Screening crystals of two elements for a target minimum direct gap

Aim: a crystal among 10 crystals of two elements with a minimum direct gap of 0.60 eV, within 0.10 eV. Method: HSE06 in VASP, one candidate at a time. For the structures, I used those obtained earlier by relaxation with r2SCAN+rVV10.

For every candidate I already have the mean atomic mass:

| candidate | structure | mean atomic mass (u) |
|---|---|---|
| PbSe | P4/nmm | 143.09 |
| SnC | P6_3/mmc | 65.36 |
| MoS3 | Pnma | 48.03 |
| AlS | R-3m | 29.52 |
| TiS2 | P6_3mc | 37.33 |
| PbS | P6_3mc | 119.63 |
| InF | rock salt | 66.91 |
| GeTe | Pnma | 100.11 |
| BN | P6_3/mmc | 12.41 |
| SnS | Pnma | 75.38 |

For crystals of two elements, earlier results show the mean atomic mass and the minimum direct gap mostly moving in opposite directions: a higher mean atomic mass, a smaller minimum direct gap. I choose the candidates with this in mind.

For the first candidate, SnC, the result is 0.73 eV. With the result above the target, I go to a higher mean atomic mass and calculate InF (66.91 u). It gives 1.46 eV. For InF, the value went the wrong way, contrary to the rule of thumb, so the mean atomic mass does not decide everything. I go on. With the result above the target, I go to a higher mean atomic mass and calculate GeTe (100.11 u). It gives 0.67 eV. The result is close enough to 0.60 eV, so this crystal is my answer.